Target: a minimum direct gap of 0.471 eV ± 0.005 eV for Si3GeC2 (Cc). Runs with r2SCAN in VASP vary the biaxial strain in the (001) plane until the target is met. Runs are possible only at -2.4, -1.2, 0, +1.2 and +2.4 %.

A run at 0 % opens the search with 0.429 eV. The result falls short of the target. With one run the direction is unknown, so the next run uses -2.4 %, which gives 0.342 eV. A straight line through the last two results puts the target at roughly +1.2 %. At +1.2 %, the nearest setting available, the value is 0.461 eV. The change points the right way but falls short. We continue to +2.4 % and get 0.485 eV. No setting reaches 0.471 eV within the tolerance. +1.2 % and +2.4 % are neighbours, and their results bracket the target, but neither lies within the tolerance. The closest is +1.2 %, with 0.461 eV. A straight line between the two results reaches 0.471 eV at about +1.7 %.